Control of the thickness of a film with (10-10) faces to set the density of states near the Fermi level of MoC (NiAs type)

Objective: the thickness of a film with (10-10) faces at which MoC (NiAs type) has a density of states near the Fermi level of 0.397 states/eV per atom, to within 0.008 states/eV per atom. Method: rVV10 as implemented in VASP. Crystal structures were relaxed beforehand with PBE. Calculations are available only at the following settings: 5, 7.6, 10.1 and 12.6 Å.

Starting at 10.1 Å, the calculation returns 0.410 states/eV per atom.

Since the value is too high and its dependence on the setting is unknown, a second point at 12.6 Å is calculated: 0.391 states/eV per atom. This lies within the tolerance, and the search ends.